### Screening of crystals of space group R-3m by elastic constant C11

An elastic constant C11 of 78 GPa, within 10 GPa, was sought among 12 crystals of space group R-3m by calculating one candidate at a time with SevenNet-0 in SevenNet 0.13.0. The following table gives the volume per atom of the candidates, taken from earlier calculations.

\begin{tabular}{lr}
\hline
candidate & volume per atom (Å³) \\
\hline
SrPbF4 & 17.334 \\
NaBiO2 & 15.575 \\
Ta3Mo2 & 17.220 \\
TaCo2Ni & 12.120 \\
Y2ScAlN4 & 12.379 \\
Na2Hf3Cl8 & 23.211 \\
CaLi4CdSn2 & 20.545 \\
Hf4WC5 & 12.069 \\
MgCuO2 & 9.703 \\
MgPtO2 & 11.721 \\
Pb2SeS & 28.571 \\
Co3Cu & 11.137 \\
\hline
\end{tabular}

Earlier results for crystals of space group R-3m show that those with a larger volume per atom mostly have a lower elastic constant C11. This relation was used to guide the choice of candidates. The search was begun with Hf4WC5, for which 433 GPa was obtained. A crystal with a larger volume per atom was needed after this high value, and Pb2SeS, at 28.571 Å³, was calculated, giving 72 GPa. With this, the sought crystal was found after two runs in total.